Using PBEsol in VASP, we look for the pressure at which the lattice parameter c of TiSi (Cmmm) equals 3.7492 Å to within 0.0020 Å. Keep in mind that calculations are available only at 0, 2.5, 5 and 7.5 GPa, so the answer has to be one of these settings.

A first run at 0 GPa gives 3.7867 Å. So far the result is too high. Recall that pressure usually shortens the lattice parameters. Following that, we try 5 GPa next and obtain 3.7609 Å. From the last two runs, a linear estimate gives roughly 7.3 GPa. The closest available choice is 7.5 GPa, where we find 3.7500 Å. This meets the target of 3.7492 Å within the tolerance, so no further runs are needed.